This section records a search for the strain along [110] under uniaxial stress at which the volume per atom of GaPb2SbO6 (P4/mmm) equals 12.546 Å³ to within 0.009 Å³. All runs used PBEsol in Quantum ESPRESSO. I can only run the calculation at the following settings: 0, +0.75, +1.5 and +2.25 %.

I started at +2.25 %, which gives 12.664 Å³. The current value is too high. From physics, stretching a crystal usually gives it more volume. The next setting is therefore +1.5 %, and there the value is 12.617 Å³.

That was the right direction, but not far enough. The next run, at 0 %, gives 12.529 Å³. Since the target falls between the results at 0 % and +1.5 %, the next run was at +0.75 %, between the two. The result is 12.572 Å³. The target of 12.546 Å³ lies between the results for 0 % and +0.75 %, two neighbouring settings, but neither result is within the tolerance. The closer of the two is 0 %, with 12.529 Å³. A straight line between the two results reaches 12.546 Å³ at about +0.30 %.